The question is at which pressure the density of NaBr (rock salt) reaches 3.26 g/cm³, within 0.03 g/cm³. Calculations with PBEsol in Quantum ESPRESSO 7.5 are used to answer it. Calculations are available only at 0, 1.5, 3 and 6 GPa.

The initial run is made at 1.5 GPa and gives 3.47 g/cm³. So far the value is too high. The relevant fact is that pressure raises the density. Accordingly, 0 GPa is tried next. Its result is 3.27 g/cm³. The target of 3.26 g/cm³ is thus met within the tolerance. The search ends after two runs.